The goal is a crystal with an elastic constant C33 of 385 GPa. A deviation of up to 10 GPa is accepted. There are 9 crystals of four elements to choose from. We calculate them one by one with PET-OMat-S in UPET. Earlier calculations give the volume per atom of each candidate. The table lists these values.

```
candidate   structure  volume per atom (Å³)
CaMnBiAs       I4/mmm                 24.58
TaNbGaCo3       P-6m2                 13.28
Nb4WCN4          P3m1                 11.08
AlGaIn6N8        P3m1                 14.71
Co2NiCu4Pt       P4mm                 12.03
AlSbPN           P3m1                 19.54
Li2MnCo3O8        R3m                  9.78
Ti4NbCrN6       P-3m1                  9.70
Mg3CdTe3Se     P4/mmm                 26.02
```

The choice follows a trend seen in earlier results for crystals of four elements. Those with a larger volume per atom mostly have a lower elastic constant C33.

The first candidate is AlGaIn6N8. Its elastic constant C33 comes out at 241 GPa.

This lies below the target. We therefore try Li2MnCo3O8, whose volume per atom is smaller, at 9.78 Å³. Its result is 171 GPa.

The result for Li2MnCo3O8 moved away from the target. This goes against the rule of thumb. So the volume per atom is not all that counts. The search goes on. Since the result is too low, Ti4NbCrN6 comes next. Its volume per atom of 9.70 Å³ is smaller. The calculation gives 386 GPa.

Ti4NbCrN6 gives 386 GPa, which meets the target of 385 GPa.